To find the strain along [100] under uniaxial stress that brings the volume per atom of W3MoC4 (Imm2) to 10.257 Å³ (within 0.008 Å³), I ran a series of PBEsol calculations with GPAW 26.7.0. The choice is limited to -1.5, -0.75, 0, +0.75 and +1.5 %, so any answer has to be one of those.

I started at -1.5 %, which gives 10.168 Å³. The value so far is too low. Since stretching a crystal usually gives it more volume, the next setting to try is 0 %, and that gives 10.252 Å³. That meets the target within the tolerance, and the search ends here.